# Finding the biaxial strain in the (0001) plane at which Ba2CuClO2 (R-3m) reaches a set mean nearest-neighbour distance

The task is to find the biaxial strain in the (0001) plane at which Ba2CuClO2 (R-3m) has a mean nearest-neighbour distance of 2.303 Å, within 0.001 Å. The runs use PBEsol in VASP 6.6.1. Only the following settings are available: -2, -1, 0, +1 and +2 %.

Starting at 0 %, the result is 2.290 Å. The value so far is too low. Since stretching a crystal usually moves its atoms apart, the next setting is +1 %, which gives 2.296 Å. By a linear estimate from the last two runs, the target lies near +2.2 %. The closest setting available, +2 %, gives 2.302 Å. Here the result meets the target of 2.303 Å within the tolerance, and the search is finished.

Each run mentioned above appears in the following table, in the order it was made.

| strain (%) | mean nearest-neighbour distance (Å) |
|---|---|
| 0 | 2.290 |
| 1 | 2.296 |
| 2 | 2.302 |